### Adjusting the volume per atom of ZnGa2O4 (spinel) by strain along [111] under uniaxial stress

We want to find the strain along [111] under uniaxial stress at which the volume per atom of ZnGa2O4 (spinel) comes to 10.25 Å³, to within 0.01 Å³, and use LDA calculations in CP2K for this purpose. The calculations can only be run at the following settings: 0, +1.2, +2.4 and +3.6 %.

Our first run is at 0 %. It gives 10.19 Å³.
As stretching a crystal usually gives it more volume, and the present value is too low, the search moves towards +2.4 %. With this setting we obtain 10.31 Å³.
A linear estimate based on the last two runs places the target at roughly +1.2 %. At +1.2 %, the closest setting we can use, the result is 10.25 Å³.
With this value inside the tolerance, the search is complete after three runs.